At what share of Ga replaced by B does the mean nearest-neighbour distance of AlGa2InP4 (Amm2) reach 2.38 Å, within 0.01 Å? We answer this with PBEsol calculations in the unnamed plane-wave code. Only a fixed set of settings can be run: 0, 25, 50, 75 and 100 %.

The first run, at 100 %, gives 2.13 Å.

Since the first setting was at the end of the list and gave a value that is too low, the remaining settings all lie on one side. We take 50 %. The result is 2.20 Å.

The value moved toward the target, but not all the way. The next setting is 25 %, further on. There we get 2.29 Å.

The last step helped but did not reach the target. We go further, to 0 %. It gives 2.38 Å.

This is close enough to the target of 2.38 Å, and we stop after four runs.